Picking one of the crystals of the Cu3Au type by its elastic constant C11

Here is our question. Which of 15 crystals of the Cu3Au type has an elastic constant C11 of 254.0 GPa, within 10.0 GPa? We calculate the elastic constant C11 for one candidate at a time, using PET-OMat-S in UPET.

We already know the mean nearest-neighbour distance for every candidate from earlier calculations. Here they are.

| candidate | mean nearest-neighbour distance (Å) |
|---|---|
| MgPd3 | 2.8058 |
| NbRh3 | 2.7567 |
| PdPt3 | 2.7981 |
| AgRu3 | 2.7452 |
| Cd3Mo | 2.9981 |
| Mg3In | 3.1723 |
| Cu3Ge | 2.6248 |
| ZrZn3 | 2.8786 |
| CuPt3 | 2.7515 |
| Mg3Bi | 3.2725 |
| Nb3Cu | 2.8791 |
| NiAu3 | 2.8378 |
| YIn3 | 3.2960 |
| Ni3Pd | 2.5697 |
| InCd3 | 3.2478 |

The mean nearest-neighbour distance is a good guide here. For crystals of the Cu3Au type, earlier results show that a larger mean nearest-neighbour distance mostly means a lower elastic constant C11. We choose candidates with this in mind.

1. Our first choice is Nb3Cu. For it we obtain 100.9 GPa.
2. This falls short of the target. Next we look for a smaller mean nearest-neighbour distance. We take Ni3Pd, whose mean nearest-neighbour distance is 2.5697 Å. It yields 255.4 GPa.

Here we have found the crystal we were looking for. No more candidates need checking.